This workflow looks for the strain along [001] under uniaxial stress that brings the transverse strain of LiZr2Hf (Pmm2) to 0.20 %, with a tolerance of 0.04 %. The calculations use MACE-MPA-0 in MACE. Only the settings -1.5, -0.75, +0.75 and +1.5 % can be computed.

Starting at +0.75 %, the calculation returns −0.21 %. Because a crystal that is stretched in one direction usually shrinks across it, and the value so far is too low, the workflow moves to −1.5 %. This run gives 0.44 %. The last two results define a straight line that reaches the target at about −0.67 %. Since the closest setting available is −0.75 %, the next run uses it and gives 0.21 %. This result is within the tolerance, so the search ends here.